Tuning the band gap of YSc6InN8 (Cmmm) by biaxial strain in the (001) plane

We search for the biaxial strain in the (001) plane that brings the band gap of YSc6InN8 (Cmmm) to 0.37 eV ± 0.01 eV, using vdW-DF-cx in SIESTA. No settings other than 0, +1.5, +3 and +4.5 % can be run.

The first run, at 0 %, gives 0.39 eV. Since the first run, at the extreme setting, came out too high, the search can only move in one direction. +3 % comes next and gives 0.32 eV.

A straight line through the last two results puts the target near +0.9 %. We run the nearest available setting, +1.5 %, and get 0.37 eV. The tolerance is met, and the search concludes.